Calculations with r2SCAN in VASP, carried out for one candidate at a time, are used to find which of 15 crystals of three elements has a mean nearest-neighbour distance of 2.5146 Å within 0.0400 Å. The candidates and their previously known mean atomic mass are as follows.

<table>
<tr><th>candidate</th><th>structure</th><th>mean atomic mass (u)</th></tr>
<tr><td>BiVO4</td><td>I4_1/a</td><td>54</td></tr>
<tr><td>Cd4TeSe3</td><td>P-43m</td><td>102</td></tr>
<tr><td>Nb2PbO6</td><td>P-31m</td><td>54</td></tr>
<tr><td>LiCo6P4</td><td>P-6m2</td><td>44</td></tr>
<tr><td>Si18GeSn</td><td>Cm</td><td>35</td></tr>
<tr><td>InCuTe2</td><td>R3m</td><td>108</td></tr>
<tr><td>Ti2CN4</td><td>P-3m1</td><td>23</td></tr>
<tr><td>LaRu2Si2</td><td>I4/mmm</td><td>79</td></tr>
<tr><td>HfSnS4</td><td>Cmmm</td><td>71</td></tr>
<tr><td>SrCO3</td><td>R-3c</td><td>30</td></tr>
<tr><td>Hf3SiO8</td><td>Immm</td><td>58</td></tr>
<tr><td>Fe3SO6</td><td>R3</td><td>30</td></tr>
<tr><td>Si5Ge4Sn</td><td>R3m</td><td>55</td></tr>
<tr><td>ZrHf5C2</td><td>C2</td><td>126</td></tr>
<tr><td>Ag5Cl4F</td><td>I4/mmm</td><td>70</td></tr>
</table>

Earlier calculations on crystals of three elements indicate that mean atomic mass and mean nearest-neighbour distance mostly rise together: a higher mean atomic mass usually accompanies a larger mean nearest-neighbour distance. The candidates are chosen accordingly.

The first candidate is LaRu2Si2, with a mean nearest-neighbour distance of 2.5589 Å.

As the result exceeds the target, the next candidate has a lower mean atomic mass. This is Ag5Cl4F, at 70 u, which gives 2.5365 Å.

This crystal thus meets the target of 2.5146 Å within the tolerance and ends the search after two runs.